### Screening crystals that contain scandium by longitudinal speed of sound

For 11 crystals that contain scandium, PBEsol calculations in VASP determine the longitudinal speed of sound one crystal at a time until one matches 9.6 km/s within 0.2 km/s.

The following table lists the volume per atom for each candidate, taken from earlier calculations.

| candidate | volume per atom (Å³) |
|---|---|
| Sc3C2Cl (P-3m1) | 14.606 |
| ScNiBi (half-Heusler) | 19.542 |
| YScAlInO6 (R3) | 11.384 |
| Sc3AlN4 (Pm-3m) | 10.609 |
| ScInSi2O7 (C2) | 11.795 |
| Y2ScInN4 (R3m) | 13.069 |
| ScZrNi4Si4 (Cmmm) | 13.474 |
| Sc2GeTe (R-3m) | 22.470 |
| Y2ScGaN4 (P-42m) | 15.171 |
| YScAlN3 (P2/m) | 11.373 |
| CuScO2 (P6_3/mmc) | 12.607 |

Earlier results for crystals that contain scandium show that those with a larger volume per atom mostly have a lower longitudinal speed of sound. This guides the choice among the candidates.

The search begins with ScNiBi, which gives 4.5 km/s.

That is too low, so the next candidate has a smaller volume per atom: Sc3AlN4, at 10.609 Å³. It gives 10.2 km/s.

A linear estimate from the last two results places the target near a volume per atom of 11.549 Å³. The closest remaining candidate is YScAlInO6, at 11.384 Å³, which yields 7.1 km/s.

From a straight line through the last two points, the target lies at a volume per atom near 10.759 Å³. The nearest remaining crystal, YScAlN3 at 11.373 Å³, returns 8.6 km/s.

The search ends without a match. The results so far and the rule that guides the search indicate that the wanted crystal should have a volume per atom between 10.609 Å³ and 11.373 Å³, but no untried candidate falls in that range. The closest result is that of Sc3AlN4, at 10.2 km/s.